Which of 11 films with (010) faces has an ionisation energy of 5.027 eV, to within 0.100 eV? We calculate the ionisation energy for one candidate at a time, using PBE in GPAW 26.7.0.

Earlier calculations give the band gap of each candidate, as listed in the table below.

| candidate | crystal structure | film | band gap (eV) |
|---|---|---|---|
| TlAgTe(010) | Pnma | 9.9 Å | 1.232 |
| ZnCdHgTe3(010) | Imm2 | 11.4 Å | 0.936 |
| Pb5Se4S(010) | Immm | 9.3 Å | 0.789 |
| ZnAs(010) | Pbca | 7.3 Å | 1.064 |
| GeSnTeS(010) | Cm | 6.3 Å | 0.522 |
| SbAsTe2S(010) | C2/m | 8.1 Å | 1.003 |
| ZrGeO4(010) | P2_1/m | 7.4 Å | 3.315 |
| TaNO(010) | P2_1/c | 10.1 Å | 0.656 |
| NaNO2(010) | Imm2 | 13.7 Å | 1.942 |
| MgZn2CdTe4(010) | Cm | 4.5 Å | 2.307 |
| GeSe2O6(010) | P2_1/c | 7.0 Å | 3.269 |

For films with (010) faces, earlier results indicate that band gap and ionisation energy mostly rise together: those with a larger band gap tend to have a higher ionisation energy. We let this steer the search. The first candidate is MgZn2CdTe4(010), and its ionisation energy comes out as 5.535 eV. This is too high, so we turn to a crystal with a smaller band gap: NaNO2(010), whose band gap is 1.942 eV. It gives 6.266 eV. The step to NaNO2(010) went against the rule of thumb and away from the target. The band gap alone does not settle the matter, so we go on. Since the result is too high, we choose ZnCdHgTe3(010), whose band gap of 0.936 eV is smaller. The calculation gives 5.092 eV. The result meets the condition, so this is the crystal sought, found after three runs.